Maximum zone-centre phonon frequency without LO shift across crystals of space group P-4m2: a search for a target value

We search among 9 crystals of space group P-4m2 for one with a maximum zone-centre phonon frequency without LO shift of 638 cm⁻¹ within 20 cm⁻¹, computing one candidate at a time with r2SCAN in VASP 6.6.1. The table below lists the volume per atom of each candidate from earlier calculations.

```
candidate  volume per atom (Å³)
Al5GaSb6                  29.44
AlInAs2                   25.48
LaNbO4                    12.58
GaInN2                    13.42
InCuSe2                   24.59
HgCdSe2                   29.29
YTaO4                     11.43
Ge3Pb                     27.10
B2AsN                      9.57
```

Among crystals of space group P-4m2, a larger volume per atom has mostly gone together with a lower maximum zone-centre phonon frequency without LO shift in earlier results, and the search makes use of this. For HgCdSe2, the first candidate, we obtain a maximum zone-centre phonon frequency without LO shift of 178 cm⁻¹. Since the result is too low, we go to a smaller volume per atom: GaInN2, at 13.42 Å³, gives 627 cm⁻¹. With its value inside the tolerance around the target of 638 cm⁻¹, this crystal completes the search after two runs.